The task is to find the biaxial strain in the (100) plane at which AlGa5N6 (Cm) has a minimum direct gap of 1.56 eV, to within 0.04 eV, using calculations with PBE in VASP 6.6.1. Only 0, +1.5, +3 and +4.5 % are available as settings for the runs, and any answer must be chosen from among them.

We begin with a run at +4.5 %, which gives 1.31 eV. Run one took an extreme setting and fell short. Settings on one side are all that is left. Trying +1.5 % gives 1.82 eV. A linear estimate from the last two runs puts the target at roughly +3.0 %. The nearest setting available is +3 %, which gives 1.56 eV. This meets the target of 1.56 eV within the tolerance, and the search is complete.

For reference, all of these runs are collected in the following table in the order they were made.

```
strain (%),minimum direct gap (eV)
4.5,1.31
1.5,1.82
3,1.56
```